Calculations with r2SCANh in VASP are made, candidate by candidate, to find which of 10 crystals that contain germanium reaches a band gap of 0.9 eV within 0.1 eV. The crystal structures had been relaxed beforehand with r2SCAN+rVV10. The mean atomic mass is already known for each candidate and is listed below.

```
candidate,mean atomic mass (u)
GeSnO3 (R-3),48
GeSe (Pnma),76
SiGe4C3 (Pmm2),44
GeSn3O6 (R3),52
GeH4 (C2/c),15
Ge2TeSe (Pmn2_1),88
GeH4 (P2_12_12_1),15
Ge2O3 (R-3),39
Ge3SnO6 (R3),43
Ge2SeS (Pmc2_1),64
```

Among crystals that contain germanium, a higher mean atomic mass has mostly gone with a smaller band gap in earlier results. The choice of candidate is guided by this.

A value of 1.7 eV is calculated for the first candidate, Ge2SeS. As the last value lies above the target, GeSe, with a higher mean atomic mass of 76 u, follows. It yields 1.5 eV. With the result too high, Ge2TeSe is calculated next, as its mean atomic mass of 88 u is higher. The value obtained is 0.9 eV. The crystal sought is thereby found, and no further candidates are examined.